Finding a wanted ionisation energy among films with (100) faces

Target: an ionisation energy of 3.95 eV, within 0.10 eV. The candidates are 13 films with (100) faces. Their ionisation energy is calculated one by one with PBEsol in VASP.

For each candidate, the band gap is known from previous calculations. The table collects these values.

| candidate | crystal structure | film | band gap (eV) |
|---|---|---|---|
| Cd3Hg2Se5(100) | I-4m2 | 4.3 Å | 1.499 |
| MnSeO3(100) | Pnma | 9.0 Å | 0.685 |
| Hf3Sn2O10(100) | – | 9 Å, Sn at the surface | 0.489 |
| GaAlP2(100) | Pmn2_1 | 3.8 Å | 2.044 |
| Sr4MgZnN4(100) | Cmmm | 5.4 Å | 0.216 |
| ScAl3O6(100) | – | 12 Å, Sc at the surface | 4.503 |
| GeSn(100) | Pmma | 4.3 Å, H-capped | 1.396 |
| BaY2NiO5(100) | Immm | 3.7 Å | 0.976 |
| Ge5C(100) | I-4m2 | 5.6 Å, H-capped | 0.173 |
| ZrTiO4(100) | C2/m | 15.2 Å | 1.943 |
| RbKS3(100) | Cmc2_1 | 7.4 Å | 1.656 |
| HfTiO4(100) | I-4m2 | 5.8 Å | 2.550 |
| Hg5TeSe2S2(100) | Imm2 | 8.7 Å | 0.417 |

Among films with (100) faces, a larger band gap mostly goes with a higher ionisation energy. Earlier results show this. The choice of candidate follows from it. The search starts with Hg5TeSe2S2(100). The result is 5.14 eV. The result is too high. Next comes Ge5C(100), with a smaller band gap of 0.173 eV. Its value is 3.95 eV. Ge5C(100) gives 3.95 eV. That meets the target of 3.95 eV. The search took two runs.